This section asks which strain along [001] under uniaxial stress gives Al2SiO5 (P-1) an effective hole mass of 2.366 mₑ, within 0.002 mₑ, and answers it with PBEsol calculations in VASP 6.6.1. Calculations can be done at -3, -1.5, 0, +1.5 and +3 % and at no other setting.

The first value, obtained at 0 %, is 2.392 mₑ. With the value too high and the direction unknown after one run, the next run is at -3 %. It yields 2.547 mₑ. Since the last step moved away from the target, the next run is at +1.5 %, on the opposite side, and yields 2.365 mₑ. With this value the target of 2.366 mₑ is met, and no further run is needed.